Search over pressure for NaAu2 (cubic Laves), target mean nearest-neighbour distance 2.8461 Å within 0.0040 Å, using PBEsol in GPAW 26.7.0. Settings other than 0, 2.5, 5, 7.5 and 10 GPa cannot be run.

First run at 0 GPa: 2.9316 Å. The result so far is too high, and pressure usually brings the atoms closer together. 5 GPa is therefore next and gives 2.8831 Å. The step went the right way but not far enough. 10 GPa gives 2.8452 Å. This is within tolerance, and the search ends after three runs. An interpolation between runs puts exactly 2.8461 Å at about 9.88 GPa.